Our task is to find the thickness of a film with (100) faces that brings the surface energy of Zr2Ti2NbN5 (C2/m) to 2.794 J/m², within 0.006 J/m². Each trial is a calculation with PBEsol, run in Quantum ESPRESSO 7.5. Only a fixed set of settings can be run: 4.5, 8.9, 13.4 and 17.9 Å.

Our first run is at 4.5 Å. It yields 2.870 J/m².

The first setting tried was the outermost one available. The value it produced was too high. Only one direction is left open. The next run uses 13.4 Å and returns 2.790 J/m².

This is within the tolerance of the target, so the search ends after two runs.